Our task is to find the pressure that brings the shortest interatomic distance of TiSi2 (Fddd) to 2.38 Å, within 0.01 Å. Each trial is a calculation with PBE, run in the unnamed plane-wave code. The choice is restricted. Runs are possible at 0, 3, 7, 15, 30, 50 and 75 GPa, and not at values in between.

We start at 0 GPa. The result is 2.53 Å. Here the result is too high. Since pressure usually brings the atoms closer together, we can tell where to look rather than guess. The next run uses 3 GPa, and it yields 2.52 Å. Drawing a straight line through the last two results, we expect the target near 45.0 GPa. We run at 50 GPa, the closest setting available, and obtain 2.38 Å. That value is near enough to the target, so we stop after three runs.